We look for the biaxial strain in the (001) plane that brings the volume per atom of NiPdSi2 (P2_1/m) to 13.304 Å³, allowing a deviation of 0.030 Å³. Each run uses WC in SIESTA 5.4.2. Calculations can only be carried out at the following settings: -1.5, -0.75, 0, +0.75 and +1.5 %.

A first run is made at +1.5 %, and it gives 13.670 Å³.

The value so far is too high. Since stretching a crystal usually gives it more volume, the next setting to try is +0.75 %, which gives 13.541 Å³.

From a straight line through the two latest points, the target should be near −0.63 %. At −0.75 %, the nearest possible setting, we get 13.288 Å³.

This meets the target of 13.304 Å³ within the tolerance, and the search ends.